Goal: a density of 4.204 g/cm³ ± 0.010 g/cm³ for GaP (R-3m), by varying the biaxial strain in the (0001) plane. Calculations: PBEsol, VASP. The search is restricted to the settings -1.5, -0.75, 0, +0.75 and +1.5 %.

Start at 0 %, which gives 4.147 g/cm³. Stretching a crystal usually lowers its density. With the value too low, the search moves to −1.5 %, which gives 4.253 g/cm³.

A straight line through the last two runs reaches the target near −0.81 %. The nearest available setting, −0.75 %, gives 4.200 g/cm³. The result is close enough to 4.204 g/cm³, so the search is complete after three runs.

The table lists every run above in order of execution.

| strain (%) | density (g/cm³) |
|---|---|
| 0 | 4.147 |
| −1.5 | 4.253 |
| −0.75 | 4.200 |